The goal was to find, among 12 crystals of space group P4/mmm, a crystal with a formation energy of -0.408 eV/atom, give or take 0.050 eV/atom. Candidates were calculated one by one with PBEsol in VASP 6.6.1. The mean atomic mass was already known for every candidate, as the table below lists.

\begin{tabular}{lr}
\hline
candidate & mean atomic mass (u) \\
\hline
Mg4PbAs2P2 & 57.4 \\
Ti2GePbO6 & 47.2 \\
CsCu4Se3 & 78.0 \\
FeNiO2 & 36.6 \\
HfTiRu4Si4 & 74.3 \\
NbWMo2 & 117.2 \\
LaH2F & 40.0 \\
GaNiPt6 & 162.4 \\
Ti4NiRh5 & 76.5 \\
CsGaTc2O6 & 49.3 \\
In2Ag9Au & 116.5 \\
Ti2ZnPd & 66.9 \\
\hline
\end{tabular}

Among crystals of space group P4/mmm, a higher mean atomic mass had mostly gone together with a higher formation energy in earlier results. The search made use of this. The calculation for Ti4NiRh5, the first candidate, gave -0.650 eV/atom. The result fell short, so a crystal with a higher mean atomic mass came next. CsCu4Se3, at 78.0 u, gave -0.373 eV/atom. CsCu4Se3 gave -0.373 eV/atom, close enough to -0.408 eV/atom. In all, two runs were needed.